### Picking out one of the crystals of space group P-6m2 that contain phosphorus with a given net spin moment per atom

Here there are 12 crystals of space group P-6m2 that contain phosphorus, and the goal is the one whose net spin moment per atom comes to 1.26 μB, within 0.05 μB. Each candidate is calculated separately with PBE, using VASP. The earlier calculations give us the mean nearest-neighbour distance of every candidate, as the table shows:

\begin{tabular}{lr}
\hline
candidate & mean nearest-neighbour distance (Å) \\
\hline
Mn2PCl & 2.512 \\
Fe2BiP & 2.415 \\
Cr2BiP & 2.549 \\
Mn4AsP3 & 2.362 \\
Fe2PI & 2.415 \\
LiCo6P4 & 2.259 \\
Mn2AsP & 2.409 \\
MgCo6P4 & 2.277 \\
Cr2AsP & 2.444 \\
Fe2SbP & 2.361 \\
Cr2SbP & 2.495 \\
Co4SnP & 2.375 \\
\hline
\end{tabular}

Among earlier results for crystals of space group P-6m2 that contain phosphorus, those with a larger mean nearest-neighbour distance mostly have a larger net spin moment per atom, so that is what guides the choice here.

Our first pick is Mn4AsP3. It comes out at 1.07 μB. The value is too low. The next choice is therefore Mn2AsP, which has a larger mean nearest-neighbour distance of 2.409 Å, and its result is 1.23 μB. That matches the target of 1.26 μB, so this is the crystal the search was after.